We search for the strain along [0001] under uniaxial stress that brings the band gap of AlCuO2 (R-3m) to 2.220 eV ± 0.020 eV. All runs use LDA in VASP. The choice of setting is limited to -2, -1, 0, +1 and +2 %.

At +1 %, the first run gives 2.045 eV. The value is below the target. To find the direction, we run at -1 % and get 2.267 eV.

The results at -1 % and +1 % bracket the target. We run at 0 % and get 2.156 eV. -1 % and 0 % are neighbours, and the target of 2.220 eV falls between their results. Neither is within the tolerance. No setting meets the target. The nearest result is 2.267 eV, from -1 %. Linear interpolation puts the target at about -0.6 %.